I wanted the isotropic strain at which AlCo (CsCl type) has a pressure of 17.3 GPa, to within 1.0 GPa. To find it, I ran r2SCAN in the unnamed code. I have -2.52, -0.98, +1.28 and +1.41 % to choose from when setting up runs, and nothing in between.

I began with +1.41 % and got −7.4 GPa.

The result so far is too low. Since compressing the lattice raises the pressure, I moved to +1.28 %, which gives −6.8 GPa.

Still short of the target in the same direction. At −0.98 % the result is 6.1 GPa.

Drawing a straight line through the last two results puts the target near −2.94 %. So next is −2.52 %, giving 17.5 GPa.

This lies within the tolerance, which ends the search after four runs.